A band gap of 4.29 eV, within 0.20 eV, is looked for among 15 crystals that contain magnesium. Candidates are calculated singly with RPBE in GPAW 26.7.0. The calculations were done on structures that had previously been relaxed with PBEsol.

Already available for all candidates is the mean atomic mass, as listed below.

| candidate | structure | mean atomic mass (u) |
|---|---|---|
| MgS | zinc blende | 28.18 |
| Mg2HfTiO6 | R3 | 37.10 |
| MgCd4O5 | I-4 | 55.39 |
| MgSc2C2 | P-3m1 | 27.65 |
| MgCdTeSe | I2_12_12_1 | 85.82 |
| Mg3B2O6 | Pnnm | 17.32 |
| MgSiO3 | R-3 | 20.08 |
| MgCd2HgSe2S2 | Pm | 83.97 |
| Mg3Pb3Se2S4 | Cm | 81.72 |
| MgCdSeS | P3m1 | 61.94 |
| Mg2ZnCuO4 | Pm | 30.19 |
| MgZnW2O8 | P2 | 48.78 |
| MgH2 | rutile | 8.77 |
| MgCO3 | R-3c | 16.86 |
| MgWO4 | I4_1/amd | 45.36 |

Previous calculations on crystals that contain magnesium mostly show a smaller band gap for those with a higher mean atomic mass. The search was guided accordingly.

A first calculation for MgCd2HgSe2S2 yields 0.96 eV.

Too low a value is found, so the search moves to a lower mean atomic mass. For MgWO4, with 45.36 u, 4.42 eV is obtained.

The target of 4.29 eV is met within the tolerance, so this crystal is the one that was looked for.